Here the strain along [100] under uniaxial stress is varied until the calculated uniaxial stress of NbW3SeS7 (Pm) lies within 0.3 GPa of 2.9 GPa. All runs use GFN1-xTB in tblite. No runs can be made between the listed settings, which are -2, -1, +1 and +2 %.

A first calculation at -2 % yields -3.5 GPa. The value obtained so far is too low. Because more stretching needs more tensile stress, the search moves to +1 %, which gives 1.6 GPa.

Following a straight line through the previous two runs, the target should lie near +1.8 %. The nearest setting that can be used is +2 %, and it yields 3.1 GPa. The value is close enough to the target, and the workflow ends the search at this point.